**Selection of a candidate from cadmium-doped crystals on the basis of change in volume per atom**

We sought, among 13 cadmium-doped crystals, a crystal with a change in volume per atom of 1.5 %, within 0.2 %. The change in volume per atom was calculated for one candidate at a time with PBE in the unnamed code. The following table lists, for each candidate, the distance to the site's neighbours established in earlier calculations.

```
candidate	crystal structure	defect	mean distance to neighbours (Å)
Ga3InSb4	Cm	Cd-doped, cell of 32 atoms	2.7894
Ga2SbAs	R3m	Cd-doped, cell of 28 atoms	2.7138
AlTlAsP	R3m	Cd-doped, cell of 32 atoms	2.5650
Li2TaNbO6	R3	Cd-doped, cell of 40 atoms	2.3625
Mg2AgPd	Cmmm	Cd-doped, +1.2% biaxial strain in the (110) plane, cell of 32 atoms	3.0958
Al2GaInO6	Cm	Cd-doped, cell of 30 atoms	2.3009
TaZnB4	Pmmm	Cd-doped, cell of 24 atoms	2.5134
AlGa5N6	P3m1	Cd-doped, cell of 48 atoms	2.1661
Al10WMo	P312	Cd-doped, cell of 48 atoms	2.8427
AlIn3As4	P-43m	Cd-doped, cell of 32 atoms	2.6609
CuInS2	P6_3/mmc	Cd-doped, cell of 32 atoms	2.3317
La3Ga2In3Tl	P3	Cd-doped, cell of 27 atoms	3.2439
Sn4As3	R-3m	Cd-doped, cell of 28 atoms	2.8245
```

Among cadmium-doped crystals, a larger distance to the site's neighbours has in earlier results mostly gone with a smaller change in volume per atom. The selection of candidates was guided accordingly.

1. For Cd-doped Al10WMo, taken first, the result is 0.9 %.
2. Being below the target, this result points to a smaller distance to the site's neighbours. Cd-doped Ga2SbAs, with 2.7138 Å, was therefore calculated next and gives 1.0 %.
3. As the result falls short of the target, we turned to Cd-doped AlIn3As4, whose distance to the site's neighbours is smaller (2.6609 Å). The calculated value is 1.4 %.

This crystal meets the requirement, and no further candidates were examined.